Which of these 11 crystals that contain boron has a net spin moment per atom of 0.29 μB, within 0.04 μB? I calculate the net spin moment per atom one candidate at a time, with r2SCAN+rVV10 in VASP. Structural relaxation was done separately, with PBEsol.

Each candidate's density of states near the Fermi level, taken from earlier calculations, is shown below.

```
candidate        DOS within 0.2 eV of the Fermi level (states/eV per atom)
FeCoB2 (Pmn2_1)                                                      0.432
Mn2AlB2 (Cmmm)                                                       0.315
FeCoB (Fmmm)                                                         0.538
FeCoB2 (Imma)                                                        0.399
FeNiB2 (Amm2)                                                        0.266
CrB2 (P6/mmm)                                                        0.428
FePtB2 (Amm2)                                                        0.294
FeNiB2 (Imma)                                                        0.340
Fe2B (I4/mcm)                                                        0.493
FePdB2 (Imma)                                                        0.384
MnWB2 (Amm2)                                                         0.323
```

My choice follows earlier results for crystals that contain boron, in which the net spin moment per atom is mostly larger where the density of states near the Fermi level is higher. First candidate: FeCoB2 (Imma). Result: 0.43 μB. Too high. Moving to a lower density of states near the Fermi level, the next choice is FePdB2 (0.384 states/eV per atom), which yields 0.27 μB. FePdB2 reaches 0.27 μB, close enough to 0.29 μB, after two runs.